Finding the uniaxial strain along z at which Al (fcc) reaches the wanted volume per atom

For Al (fcc), the aim is to find the uniaxial strain along z at which the volume per atom becomes 16.41 Å³, within 0.03 Å³. This was done with PBEsol, using the unnamed plane-wave code. I should say that runs are possible at -3, -2.5, -2, -1.5, 0, +0.5, +1, +1.5, +2 and +3 % and at nothing in between.

The first run, at 0 %, gave 16.18 Å³.

The value so far is too low. Since stretching a crystal usually gives it more volume, the next setting belongs on the side that corrects this, so I tried +0.5 %, which gives 16.27 Å³.

Going by a straight line through the last two points, the target should be reached near +1.28 %. The nearest available setting, +1.5 %, gave 16.43 Å³.

This result is close enough to 16.41 Å³, so no further runs are needed. The search took three runs in total.